Screening crystals of space group Pmm2 that contain oxygen for a target minimum direct gap

We searched among 11 crystals of space group Pmm2 that contain oxygen for one with a minimum direct gap of 3.165 eV, within 0.080 eV, calculating the minimum direct gap with PBE in GPAW 26.7.0 for one candidate at a time. Values of the formation energy for all candidates are available from earlier calculations and are listed below.

| candidate | formation energy (eV/atom) |
|---|---|
| HfTiGe2O6 | −2.2097 |
| Ba3Ti2SnO9 | −2.7648 |
| CaTi2PbO6 | −2.7018 |
| BaCaZr2O6 | −3.2395 |
| BaSn2PbO6 | −1.7581 |
| Ta3VO10 | −2.5591 |
| KScSn2O6 | −1.9716 |
| ZrHf3O8 | −3.4136 |
| SrZr2SnO6 | −2.8619 |
| Zr2HfTiO8 | −3.2507 |
| TaSn2BiO6 | −1.6295 |

Earlier results for crystals of space group Pmm2 that contain oxygen link a higher formation energy to a smaller minimum direct gap in most cases, and this tendency served as a guide in choosing among them.

We began with CaTi2PbO6, for which the calculation yields 2.910 eV.

This is below the target, so we turned to a crystal with a lower formation energy, namely SrZr2SnO6 (−2.8619 eV/atom), which gives 3.158 eV.

The crystal thus meets the target of 3.165 eV within the tolerance and is the one the search was aimed at.